For TiMo (R-3m), we look for the pressure that gives a Fermi velocity of 4.30 ×10⁵ m/s within 0.01 ×10⁵ m/s. Each run is a calculation with AM05 in VASP. Calculations can be carried out only at the following settings: 0, 1.5, 3 and 6 GPa.

Starting at 0 GPa, the value comes out as 4.26 ×10⁵ m/s. An extreme setting was tried first. Its result falls short of the target, which leaves settings on one side only. Next: 3 GPa, with 4.34 ×10⁵ m/s. The last two runs suggest, by a linear estimate, a setting of about 1.5 GPa. The closest one available is 1.5 GPa, and it yields 4.30 ×10⁵ m/s. This result lies within the tolerance of the target, and the search ends here.